## Step by step: reaching a chosen mean nearest-neighbour distance in NaScO2 (I4_1/amd) by changing the pressure

We want to find the pressure at which NaScO2 (I4_1/amd) has a mean nearest-neighbour distance of 2.1075 Å, allowing 0.0009 Å either way. Each run is a calculation with PBEsol in SIESTA 5.4.2. Runs are available at 0, 1.5, 3, 4.5 and 6 GPa and at no other settings.

The first run, at 0 GPa, gives 2.1130 Å. The result is too high, and pressure usually brings the atoms closer together. Following that, we choose 3 GPa for the next run and obtain 2.1031 Å. From a linear estimate through the last two runs we get about 1.7 GPa, so we run at the nearest available setting, 1.5 GPa. It gives 2.1080 Å. That is within the tolerance, and no further runs are needed.